For Gd2Sn2O7 (Fd-3m), I need the biaxial strain in the (001) plane that brings the volume per atom to 13.233 Å³, within 0.040 Å³. The runs use PBE in VASP. I have no settings other than -4.5, -3, -1.5 and 0 % to work with.

Starting point -4.5 %. Result: 12.694 Å³. So far the result is too low. I know that stretching a crystal usually gives it more volume. That points to -1.5 %, and there I got 13.207 Å³. This is close enough to 13.233 Å³. The search ends after two runs.